# Which pressure gives TiW2MoSe8 (Pmm2) the lattice parameter a I want

To find the pressure at which the lattice parameter a of TiW2MoSe8 (Pmm2) comes to 3.293 Å, give or take 0.001 Å, I did a series of PBE+D3(BJ) runs in VASP 6.6.1. Runs are possible at 0, 0.5, 1 and 1.5 GPa and at no other settings.

At 0.5 GPa the result is 3.299 Å.
The result so far is too high. Since pressure usually shortens the lattice parameters, I moved to 1.5 GPa, which gives 3.287 Å.
By a straight line through the two latest results the target lies at about 1.00 GPa. At 1 GPa, the closest available, I get 3.293 Å.
This meets the target of 3.293 Å within the tolerance, and I stopped after three runs.